Runs with PBEsol in VASP are used to locate the biaxial strain in the (0001) plane at which the band gap of AlBN2 (R3m) equals 3.05 eV, within 0.01 eV. Runs can be set up at -1.6, -0.8, 0, +0.8 and +1.6 %. Intermediate settings are not possible.

Initial setting 0 %. Result: 3.01 eV. Below target. To find the direction, a second run at +1.6 %: 3.11 eV. From a linear estimate through the last two points, the target lies at about +0.64 %. The nearest setting available is +0.8 %, which gives 3.07 eV. Search ended without a match. The results for 0 % and +0.8 %, which are neighbouring settings, lie on either side of 3.05 eV, both outside tolerance. +0.8 % is closest at 3.07 eV. Interpolated setting for the target: about +0.53 %.